## The biaxial strain in the (0001) plane at which HfTiNbN3 (P3m1) reaches a target volume per atom

At which biaxial strain in the (0001) plane does HfTiNbN3 (P3m1) have a volume per atom of 10.60 Å³, within 0.02 Å³? We answer this question with PBE calculations in VASP 6.6.1. The calculations are possible at -2.4, -1.6, -0.8 and 0 % and at no other setting.

The search starts at 0 %, where the result is 10.72 Å³. The current value is too high, and stretching a crystal usually gives it more volume. The next setting is therefore −0.8 %. It returns 10.63 Å³. Since the last step brings us closer without reaching the target, we go on to −1.6 %, which gives 10.54 Å³. Settings −1.6 % and −0.8 % sit next to each other, and their results enclose 10.60 Å³. Neither one is close enough, so the search ends without a match. The nearest result comes from −0.8 % (10.63 Å³). Interpolating linearly between them gives about −1.07 %.